The question is which biaxial strain in its plane brings the band gap of CaZnCl4 (single layer) to 3.939 eV, within 0.010 eV. Runs with PBE in Quantum ESPRESSO 7.5 are used to find it. Runs could be carried out at 0, +0.75, +1.5 and +3 % and at no other setting.

The search begins at 0 %, which gives 4.081 eV. The first run was made at an extreme setting. Its result was too high. This left only the settings on one side as candidates. The next choice was +0.75 %, which gave 4.013 eV. Following a straight line through the two latest results, the target should lie near +1.57 %. The run is made at +1.5 % and yields 3.942 eV. The target was 3.939 eV, and this result lies within the tolerance. The search therefore ends.